Calculations at the LDA level in SIESTA were used to locate the biaxial strain in the (0001) plane at which ScInN2 (R-3m) attains a mean nearest-neighbour distance of 2.228 Å, to within 0.003 Å. Runs can be carried out only at -3.6, -2.4, -1.2 and 0 %, with no intermediate settings.

The search starts at 0 % with a result of 2.247 Å. So far the value is too high. It is known that stretching a crystal usually moves its atoms apart, and the search therefore continues with -1.2 %, for which we obtain 2.234 Å.

This moves toward the target without reaching it, and the next run, further on at -2.4 %, yields 2.221 Å. The search ends without a setting inside the tolerance. The neighbouring settings -2.4 % and -1.2 % give results on either side of 2.228 Å, and of these, -1.2 % is the closer, with 2.234 Å. Linear interpolation between the two gives about -1.8 % for the target.

Each of the runs mentioned above appears in the table below, which preserves the order of execution.

```
strain (%)  mean nearest-neighbour distance (Å)
0                                         2.247
-1.2                                      2.234
-2.4                                      2.221
```